Searching crystals that contain vanadium for a target minimum direct gap

Search over 11 crystals that contain vanadium for a minimum direct gap of 0.60 eV within 0.08 eV. Method: PBEsol in GPAW, one candidate per run. Each candidate's mean nearest-neighbour distance, taken from earlier calculations, is listed below.

| candidate | structure | mean nearest-neighbour distance (Å) |
|---|---|---|
| VGaC2 | R3m | 1.905 |
| LuVO4 | I4_1/amd | 1.796 |
| V2Cd2O7 | Fd-3m | 1.941 |
| VInC2 | R3m | 1.943 |
| K2VAgTe4 | Fddd | 2.792 |
| NaMgVO4 | Cmcm | 1.825 |
| K2VAgSe4 | Fddd | 2.592 |
| VBiSe4 | P2_1/m | 2.354 |
| YVO4 | I4_1/a | 1.827 |
| TaVO5 | P2_1/m | 1.796 |
| VCu3Se4 | P-43m | 2.364 |

For crystals that contain vanadium, earlier results link a larger mean nearest-neighbour distance mostly to a smaller minimum direct gap. The next candidate is picked accordingly.

First: V2Cd2O7, giving 1.73 eV. Too high. Next is VBiSe4, whose mean nearest-neighbour distance is larger (2.354 Å). Result: 0.79 eV. By a straight line through the last two results, the target lies at a mean nearest-neighbour distance of about 2.437 Å, so VCu3Se4 (2.364 Å) is next: 1.21 eV. The result for VCu3Se4 moved away from the target, against the rule of thumb, so mean nearest-neighbour distance is not all that counts. The search continues. To come down, the search turns to a larger mean nearest-neighbour distance: K2VAgSe4 (mean nearest-neighbour distance 2.592 Å) yields 1.05 eV. The result is too high. K2VAgTe4, with the larger mean nearest-neighbour distance of 2.792 Å, follows and gives 0.63 eV. The result meets 0.60 eV within the tolerance, and this crystal is the one looked for.